Which of 8 crystals of space group P2_13 has a Young's modulus of 257.2 GPa, within 7.0 GPa? Candidates are calculated one at a time with r2SCAN in the unnamed plane-wave code.

The following table gives the volume per atom of every candidate. These values come from earlier calculations.

| candidate | volume per atom (Å³) |
|---|---|
| HfSO | 15.277 |
| RuSi | 13.018 |
| RuGe | 14.296 |
| CoSi | 10.526 |
| ZrSO | 15.618 |
| ZrTeO | 18.709 |
| OsPb | 19.086 |
| SnSO | 15.671 |

For crystals of space group P2_13, earlier results indicate that the Young's modulus is mostly lower when the volume per atom is larger. This rule guided the next choice. OsPb is calculated first. Its Young's modulus is 121.2 GPa. The value is under the target. Next is HfSO, whose volume per atom is smaller, at 15.277 Å³. The result is 170.3 GPa. Since the value is too low, the next candidate should have a smaller volume per atom. RuSi (13.018 Å³) is chosen and gives 291.1 GPa. A straight line through the last two results puts the target at a volume per atom of about 13.652 Å³. Of the crystals left, RuGe comes nearest, at 14.296 Å³, and gives 231.7 GPa. Based on the results and the rule used to guide the search, the crystal sought should have a volume per atom between 13.018 Å³ and 14.296 Å³. None of the remaining candidates falls within these limits, so the search was stopped. The nearest value came from RuGe (231.7 GPa).